For AlCuAgPt (Pmmm), the Fermi velocity is to be brought to 7.069 ×10⁵ m/s, within 0.009 ×10⁵ m/s, by varying the strain along [010] under uniaxial stress. Calculations with PBEsol in VASP supply the values. The accessible settings are limited to -1, -0.5, 0, +0.5 and +1 %.

The search begins at −1 %, which gives 6.953 ×10⁵ m/s.

A value too low at the extreme setting leaves settings on one side only. Of these, −0.5 % comes next. Its result is 6.979 ×10⁵ m/s.

The last two runs, joined by a straight line, meet the target near +1.23 %. Of the available settings, +1 % is closest. It gives 7.133 ×10⁵ m/s.

A straight line through the last two runs reaches the target at about +0.38 %. The nearest available setting is +0.5 %, which gives 7.073 ×10⁵ m/s.

This is within the tolerance, and the search ends.